For FePdAs2Se2 (P2_1), we vary the shear strain between [100] and [010] until the band gap matches 0.148 eV to within 0.007 eV, calculated with PBEsol in GPAW 26.7.0. Runs can be carried out only at 0, +1.5, +3 and +4.5 %, with no intermediate settings.

A first calculation at 0 % returns 0.290 eV. The first run used a setting at one end of the available range and gave a value above the target, so only settings on one side remain. The next run, at +1.5 %, gives 0.247 eV.

A straight line through the last two runs reaches the target at about +5.0 %. The nearest available setting, +4.5 %, gives 0.146 eV. This value falls inside the tolerance, which concludes the search.